This memo tracks a search: for MgO (rock salt), what pressure brings the mean nearest-neighbour distance to 2.1252 Å within 0.0020 Å? Each run uses PW91 in SIESTA 5.4.2. The settings available for runs are 0, 3, 6 and 9 GPa, and only those.

We start at 0 GPa and get 2.1389 Å.

So far the result is too high. We know that pressure usually brings the atoms closer together, so that points to 3 GPa as the next setting. It gives 2.1245 Å.

The search ends here, since this is within the tolerance. Total: two runs.

Interpolated between runs, the setting for exactly 2.1252 Å comes to about 2.85 GPa.